Calculations with PBEsol, performed with the unnamed code, are used to establish at which biaxial strain in the (0001) plane the volume per atom of HfTi3CN3 (R3m) comes to 10.196 Å³ within 0.030 Å³. The settings open to calculation are restricted to 0, +1.5, +3 and +4.5 %.

A value of 10.409 Å³ results from the first run, at +3 %. The value obtained so far is too high. Since stretching a crystal usually gives it more volume, the next run is made at 0 %, which gives 10.008 Å³. From a straight line through the two most recent results, the target is expected at about +1.4 %. At +1.5 %, the closest setting available, 10.208 Å³ is obtained. This is within the tolerance, and the search ends.